We search for the strain along [11-20] under uniaxial stress that brings the minimum direct gap of WMoSe2S2 (P3m1) to 1.500 eV ± 0.007 eV. All runs use PBE+D3(BJ) in VASP. Calculations can be done at -1, 0, +1 and +2 % only.

The search begins at 0 %, which gives 1.452 eV. The value is below the target. To find the direction, we run at +2 % and get 1.365 eV.

A linear estimate from the last two runs puts the target near −1.1 %. We run at −1 %, the closest setting, and get 1.496 eV. This lies within the tolerance. The search stops here, after three runs.